This section searches for the biaxial strain in the (001) plane that brings the volume per atom of ZrTaCo4Si4 (Cmmm) to 12.975 Å³, to within 0.030 Å³, using r2SCAN calculations in the unnamed plane-wave code. Runs are possible at -1.6, -0.8, 0, +0.8 and +1.6 %, and not at any setting in between.

The first run, at -0.8 %, gives 12.697 Å³.

It is known that stretching a crystal usually gives it more volume. As the value obtained so far is too low, the search moves to 0 %, and the result there is 12.844 Å³.

The last two results, joined by a straight line, reach the target at about +0.71 %. A run at +0.8 %, the nearest setting, gives 12.994 Å³.

This is within the tolerance of the target, so the search ends after three runs.

For reference, all of these runs are collected in the following table in the order they were carried out.

```
strain (%)	volume per atom (Å³)
-0.8	12.697
0	12.844
0.8	12.994
```